# Search for a minimum direct gap target among crystals of four elements

The task is to find, among 11 crystals of four elements, one with a minimum direct gap within 0.100 eV of 3.820 eV. Each candidate requires a separate PBE calculation in GPAW 26.7.0. Known mean nearest-neighbour distance of the candidates (earlier calculations):

```
candidate     structure  mean nearest-neighbour distance (Å)
YSc2InN4         P4/mmm                                2.289
Al2Ga2AsP3           Pm                                2.399
LaYAl2O6          P-3m1                                1.965
Sr2TaInO6          C2/m                                2.123
GaAgSeS      I2_12_12_1                                2.428
GePb2SeS2          P3m1                                2.835
Sr2Si2GeO8         P4bm                                1.795
SnPb2TeS2          P3m1                                3.003
Zn5SnSe3S3         P3m1                                2.441
ScPb2SbO6          Imm2                                2.097
Al3Ga3SbAs5          Cm                                2.501
```

In earlier results for crystals of four elements, the minimum direct gap mostly falls as the mean nearest-neighbour distance rises: a larger mean nearest-neighbour distance goes with a smaller minimum direct gap. The candidates are chosen accordingly.

Calculation begins with SnPb2TeS2, which gives 0.291 eV. Too low. Next: Sr2TaInO6, with a smaller mean nearest-neighbour distance (2.123 Å). Result: 3.827 eV. This is the crystal sought. The search is complete after two runs.